The aim is to find the biaxial strain in the (10-10) plane that brings the minimum direct gap of BaTiSi3O9 (P-6c2) to 4.730 eV, with a tolerance of 0.005 eV. Runs were done with r2SCANh in VASP. Prior to these calculations, the geometries were relaxed using another method, r2SCAN. It should be kept in mind that calculations are possible at -1, -0.5, 0, +0.5 and +1 % and at no other settings.

The initial run was done at +1 % and yields 4.613 eV.

+0.5 % was taken next, giving 4.650 eV. This follows because the first run, made at an extreme setting, was too low, so only settings on one side were left.

A linear estimate from the last two runs puts the target at about -0.58 %. The closest setting available, -0.5 %, was used and gives 4.716 eV.

Moving in the same direction, a run at -1 % was made, since the last step did not go far enough. It yields 4.743 eV.

The closest result is 4.743 eV, obtained with -1 %, and it is still outside the tolerance. The target of 4.730 eV lies between the results for -1 % and -0.5 %, which are neighbouring settings, so no further setting can be tried. Linear interpolation gives about -0.76 % as the point where the target would be reached.